The aim is to locate the pressure for which the lattice parameter c of Zr2Pb3O7 (I4/mmm) comes to 20.7831 Å within 0.0300 Å, using PBEsol in Quantum ESPRESSO. Only 0, 3, 6 and 12 GPa are available as settings for the runs.

Starting at 0 GPa, the calculation yields 20.9154 Å.
At this point the result is too high. We know that pressure usually shortens the lattice parameters, so the search moves to 3 GPa, and that run gives 20.7777 Å.
This is close enough to the target of 20.7831 Å, and the search ends after two runs.
An interpolation between the calculated points places exactly 20.7831 Å at about 2.88 GPa.